This search goes through 10 crystals that contain aluminium to find one with an effective hole mass of 0.414 mₑ within 0.060 mₑ. The calculations use PBE in VASP, one crystal at a time. The geometries were taken from an earlier relaxation with LDA. For each candidate, the band gap is already known from previous calculations. The values are:

```
candidate     structure  band gap (eV)
Al4InBN6           P3m1           1.42
NbAlPb2O6          Pmm2           1.36
AlInO3              R3c           2.73
Sc2AlGaIn2N6         C2           2.28
Al2AsP             P3m1           1.50
AlGaSbAs           P3m1           0.41
Al4GaInN6          P3m1           1.56
AlGaO3              R3c           4.22
Sc2AlInO6            R3           3.82
Sc2AlGa3N6         C2/m           2.12
```

Since earlier results for crystals that contain aluminium show that a larger band gap mostly goes with a larger effective hole mass, the band gap serves as a guide in this search.

We start with Sc2AlGa3N6, which gives 0.623 mₑ.

To bring the value down, we go to a smaller band gap. The candidate Al4GaInN6, at 1.56 eV, gives 0.800 mₑ.

For Al4GaInN6 the value moved the wrong way, which shows that the band gap is not the only factor. The search continues from here. To bring the value down, we go to a smaller band gap. The candidate NbAlPb2O6, at 1.36 eV, gives 0.456 mₑ.

Since this is within the tolerance of the target, no further crystals need to be examined.